# Matching a required band gap within sheets that contain germanium

Of 11 sheets that contain germanium, which reaches a band gap of 0.306 eV, within 0.060 eV? Calculations with PBE+D3(BJ) in GPAW answer this, one candidate at a time. Earlier calculations give the mean nearest-neighbour distance for each candidate, as follows.

| candidate | form | mean nearest-neighbour distance (Å) |
|---|---|---|
| GeS2 | single layer | 2.252 |
| Al2GePbI2 | 2 layers | 2.831 |
| CdGeI6 | single layer | 2.807 |
| MgGeBr6 | 2 layers | 2.534 |
| GeSe2 | 4 layers | 2.569 |
| Cr2SiGeTe6 | 2 layers | 2.554 |
| GeSnSe4 | 2 layers | 2.613 |
| Ge2CO2 | 2 layers | 1.855 |
| CrGeTe3 | single layer | 2.593 |
| SiGe5P6 | single layer | 2.334 |
| Tl2GePbTe2 | turned 180°, Te over Pb | 2.815 |

For sheets that contain germanium, earlier results link a larger mean nearest-neighbour distance to a smaller band gap in most cases. The choice follows this rule.

The first candidate is Ge2CO2, with a band gap of 1.539 eV. Too high. Next is a crystal with a larger mean nearest-neighbour distance: SiGe5P6, at 2.334 Å. It gives 1.665 eV. Against the rule of thumb, SiGe5P6 moved the result away from the target. The mean nearest-neighbour distance does not decide alone. Since that is too high, we pick Al2GePbI2, whose mean nearest-neighbour distance is larger at 2.831 Å. Its result is 0.000 eV. The last two results, joined by a straight line, suggest a mean nearest-neighbour distance of about 2.740 Å. The nearest candidate still available is CdGeI6 at 2.807 Å. It gives 0.344 eV. That is close enough to the target, and this crystal is the one looked for.